Which of these 10 crystals that contain lithium has a maximum zone-centre phonon frequency without LO shift of 365.1 cm⁻¹? We accept anything within 4.0 cm⁻¹ and check candidates one by one with r2SCAN calculations in GPAW 26.7.0.

The table below gives the mean atomic mass of each candidate, which we know in advance.

```
candidate       structure  mean atomic mass (u)
Li2Ga2TeSe3            C2                 64.73
NaLi5Bi2             P3m1                 59.46
Li3Ge               Fm-3m                 23.36
LiMgSb       half-Heusler                 51.00
LiPb            CsCl type                107.07
Li2Ag              P6/mmm                 40.58
LiAl                Fd-3m                 16.96
LiCd            CsCl type                 59.67
LiZn2Ir           Heusler                 82.48
LiAg2Ge           Heusler                 73.83
```

For crystals that contain lithium, earlier results suggest that a higher mean atomic mass mostly goes with a lower maximum zone-centre phonon frequency without LO shift. That tells us which candidate to try.

1. Starting with LiMgSb, the maximum zone-centre phonon frequency without LO shift is 402.8 cm⁻¹.
2. The result exceeds the target. The next choice, LiAg2Ge, has a higher mean atomic mass of 73.83 u and gives 309.9 cm⁻¹.
3. From the last two results, a straight line says we need a mean atomic mass of roughly 60.26 u. Among the remaining crystals, LiCd is nearest with 59.67 u. Its result is 307.6 cm⁻¹.
4. With LiCd we actually got further from the target, which the rule of thumb didn't predict. Clearly the mean atomic mass doesn't decide everything. As the result falls short of the target, NaLi5Bi2, with a lower mean atomic mass of 59.46 u, is calculated next and gives 366.1 cm⁻¹.

That settles it: this is the crystal we were looking for, found after four runs.